**Adjusting the biaxial strain in the (001) plane to set the in-plane stress of CsI (rock salt)**

We seek the biaxial strain in the (001) plane at which CsI (rock salt) has an in-plane stress of 0.619 GPa, to within 0.080 GPa, and determine it with PBEsol calculations in Quantum ESPRESSO. We are restricted to the settings -3, -1.5, +1.5 and +3 %, since these are the only ones for which calculations can be run.

At +1.5 %, the starting point, the result is 0.358 GPa. It helps here to recall that more stretching needs more tensile stress. The value obtained so far is too low, so the next run uses +3 %, on the side this indicates, and yields 0.635 GPa. The result meets the target of 0.619 GPa within the tolerance, which ends the search after two runs.